The question is at which biaxial strain in its plane the film height of Re2WMo2S10 (single layer) reaches 3.126 Å, within 0.005 Å. We answer it with PET-OMat-S calculations in UPET. The available runs are at 0, +1.2, +2.4 and +3.6 % only.

Starting from 0 %, we obtain 3.235 Å. The first run used an end of the available range and gave a value above the target. Only settings on one side remain, so +1.2 % is run next. It gives 3.200 Å. From the last two runs, a straight line gives about +3.7 %. Closest available is +3.6 %, which gives 3.127 Å. The result matches 3.126 Å within the tolerance, which ends the search after three runs.